Calculations with PBEsol (GPAW 26.7.0) were run on one candidate after the other to find which of 10 crystals that contain tin has a density of states near the Fermi level of 0.414 states/eV per atom, with a tolerance of 0.010 states/eV per atom. The volume per atom of each candidate, known from earlier calculations, is listed in the following table.

| candidate | volume per atom (Å³) |
|---|---|
| SrSnP (P4/nmm) | 27.7 |
| AgAu3Sn4 (R3) | 21.4 |
| NiSn (CsCl type) | 15.6 |
| Ni5AuSn2 (Amm2) | 13.4 |
| ZnAu2SnO4 (P-3m1) | 13.9 |
| NiCuAgSn (Pmm2) | 14.8 |
| CdSnPb (Fmmm) | 26.3 |
| NiCuPdSn (F-43m) | 14.2 |
| IrSn (P6/mmm) | 19.5 |
| Cu2AgSn2 (P3m1) | 18.2 |

Among crystals that contain tin, a larger volume per atom has mostly gone with a lower density of states near the Fermi level in earlier results, and the choice of candidates follows this trend.

First in line is NiSn, yielding 0.550 states/eV per atom. As the value is above the target, AgAu3Sn4 is chosen next for its larger volume per atom of 21.4 Å³, and it gives 0.441 states/eV per atom. The value lies above the target. The search therefore moves to CdSnPb, whose volume per atom of 26.3 Å³ is larger, and obtains 0.417 states/eV per atom. This crystal is therefore the one sought, and the search ends here.